Goal: find which of 9 films with (001) faces that contain oxygen comes to an ionisation energy of 6.4 eV, within 0.1 eV. I ran PW91 in SIESTA 5.4.2, one candidate after another. The crystal structures were relaxed with PBEsol before these calculations. I collected the band gap of the candidates from earlier calculations in this table:

| candidate | crystal structure | film | band gap (eV) |
|---|---|---|---|
| HfSO(001) | P2_13 | 8.5 Å | 2.13 |
| HfO2(001) | P2_1/c | 10.3 Å | 3.79 |
| TiO2(001) | C2/m | 6.3 Å | 2.56 |
| ScAlSi2O7(001) | – | 9 Å, Sc at the surface | 2.72 |
| AlInSi2O7(001) | – | 9 Å, In at the surface | 2.19 |
| SiGeO4(001) | P2_1 | 7.0 Å | 2.81 |
| MgGeO3(001) | C2/c | 5.1 Å | 2.83 |
| YNbO4(001) | P2/c | 7.9 Å | 3.51 |
| NaClO4(001) | Cmcm | 7.1 Å | 5.81 |

I chose the next candidate using a trend from earlier results for films with (001) faces that contain oxygen: where the band gap is larger, the ionisation energy is mostly higher as well.

First candidate: NaClO4(001), with 7.4 eV. Above the target, so I went to a smaller band gap. YNbO4(001) (3.51 eV) gives 7.1 eV. Since the result is above the target, I picked MgGeO3(001), with a smaller band gap of 2.83 eV. Its result is 6.2 eV. After three runs, the search ends without a match. Going by the results so far and the rule I used to pick candidates, the crystal I am after should have a band gap between 2.83 eV and 3.51 eV, but none of the untried candidates falls in that range. The closest I got was MgGeO3(001), at 6.2 eV.